## The lattice parameter a of Ge2N2O (Cmc2_1) as a function of share of Ge replaced by Si

Problem: determine the share of Ge replaced by Si that gives Ge2N2O (Cmc2_1) a lattice parameter a of 9.13 Å ± 0.02 Å. Method: r2SCAN, as run in GPAW 26.7.0. Only the settings 0, 25, 50, 75 and 100 % can be computed.

The search starts at 75 %. The result there is 9.02 Å. This is too low. One run does not show which direction to take, so a second run is made at 25 %, giving 9.24 Å. From a linear estimate based on the last two runs, the target should be reached at roughly 50 %. The nearest available setting is 50 %, so the next run is made there. It gives 9.14 Å. The target is reached within the tolerance after three runs, and the search ends here.